At which biaxial strain in the (001) plane does the mean nearest-neighbour distance of LuAl3 (Cu3Au type) reach 2.957 Å, within 0.002 Å? Calculations with PET-OMAD-S in UPET should answer this. Only a fixed set of settings can be run here: -1, 0, +1 and +2 %.

We start at 0 % and get 2.938 Å. So far the result is too low. We know that stretching a crystal usually moves its atoms apart. That points to +2 %, which gives 2.957 Å. This meets the target, and we stop.